This entry records a search for the biaxial strain in the (0001) plane at which SnS2 (R-3m) attains a band gap of 0.97 eV to within 0.02 eV, using rev-vdW-DF2 in CP2K 2026.2. Calculations for this entry are available only at -1.6, -0.8, 0, +0.8 and +1.6 %.

At +0.8 %, the starting point, the calculation yields 0.82 eV. This is too low, and since a single run does not show which way to go, a second one is made at +1.6 %, giving 0.71 eV. By a linear estimate from the last two runs, the target should lie near −0.29 %. Using the closest available setting, 0 %, gives 0.91 eV. A straight line through the last two runs reaches the target at about −0.48 %. The nearest available setting is −0.8 %, which gives 0.97 eV. The value is close enough to the target of 0.97 eV, which ends the search after four runs.

For reference, every run mentioned so far appears below, in the sequence in which it was performed.

| strain (%) | band gap (eV) |
|---|---|
| 0.8 | 0.82 |
| 1.6 | 0.71 |
| 0 | 0.91 |
| −0.8 | 0.97 |